## Finding the strain along [1-100] under uniaxial stress that gives GaIn3Se4 (P3m1) a wanted minimum direct gap

At what strain along [1-100] under uniaxial stress does GaIn3Se4 (P3m1) have a minimum direct gap of 0.87 eV, to within 0.02 eV? I find out with calculations in GPAW, using HSE06@PBE. The structures used here had been relaxed beforehand with PBE+D3(BJ), not with the method of the calculations themselves. The available settings are limited to -2.4, -1.2, 0, +1.2 and +2.4 %. No other settings can be run.

The run at 0 % comes first and gives 0.95 eV. The value is above the target. A single run does not tell me the direction, so I try -2.4 % next and get 1.11 eV. Drawing a straight line through the two latest results, I expect the target at roughly +1.2 %. The nearest setting I can use is +1.2 %. It gives 0.86 eV. This result lies close enough to 0.87 eV, and the search ends after three runs.